Selecting among crystals that contain tin by band gap

The question is which of 9 crystals that contain tin has a band gap of 3.319 eV, within 0.100 eV. The band gap is calculated with r2SCAN+rVV10 in VASP, for one candidate at a time. Before these calculations, the structures were relaxed with r2SCAN.

The table lists each candidate with its mean atomic mass, which is already known.

| candidate | structure | mean atomic mass (u) |
|---|---|---|
| SiGe3Sn2 | Imm2 | 80.6 |
| SiGe6Sn4C | Cm | 79.2 |
| MgSnO3 | R-3 | 38.2 |
| TiFe2Sn | Heusler | 69.6 |
| HgSn2Pb2Te5 | P4mm | 149.0 |
| InCu2Pd2SnBi2 | P3m1 | 123.9 |
| TiSnPb2O6 | R3m | 67.7 |
| GeSn2Pb | P3m1 | 129.3 |
| CdSnO3 | R32 | 55.8 |

Earlier results for crystals that contain tin show that those with a higher mean atomic mass mostly have a smaller band gap. This guides the choice.

The search starts with SiGe6Sn4C. It gives 0.000 eV.

This falls short of the target. The next crystal, MgSnO3, has a lower mean atomic mass of 38.2 u. Its result is 3.449 eV.

Since this is too high, CdSnO3 is chosen next. Its mean atomic mass, 55.8 u, is higher. It gives 1.047 eV.

The search ended without a match. From the results so far and the search rule, the wanted crystal should have a mean atomic mass between 38.2 u and 55.8 u. None of the untried candidates lies in that range. The closest result was that of MgSnO3, with 3.449 eV.